## Films with (001) faces: selection by ionisation energy

Which of 10 films with (001) faces has an ionisation energy of 5.113 eV, within 0.100 eV? Candidates are calculated one by one with PBE in Quantum ESPRESSO 7.5. Band gap of the candidates, from earlier calculations:

```
candidate       crystal structure                    film  band gap (eV)
ZnSn2O5(001)                 Cmcm                  15.6 Å            0.7
PdTe2(001)                   Pa-3                   6.8 Å            0.2
Li2InCuP2(001)                  –  7 Å, Li at the surface            0.6
PtSnSe(001)                 P2_13                  12.7 Å            0.4
MoPbO4(001)                I4_1/a                  15.4 Å            2.8
TeO2(001)              P2_12_12_1                  13.2 Å            3.0
Ba2SnO4(001)               I4/mmm                  20.2 Å            2.3
Sc2AlN3(001)                 Immm                  18.5 Å            0.7
HfO2(001)                  P2_1/c                  10.5 Å            4.4
Li2CO3(001)                  C2/c                  11.5 Å            5.0
```

Earlier results on films with (001) faces show a trend: where band gap is larger, ionisation energy is mostly higher. Candidates are chosen with this in mind. Starting with MoPbO4(001), the ionisation energy comes out as 7.214 eV. Result too high. Next candidate PtSnSe(001), band gap 0.4 eV, smaller than before. Result 5.056 eV. This crystal is the one the search was looking for.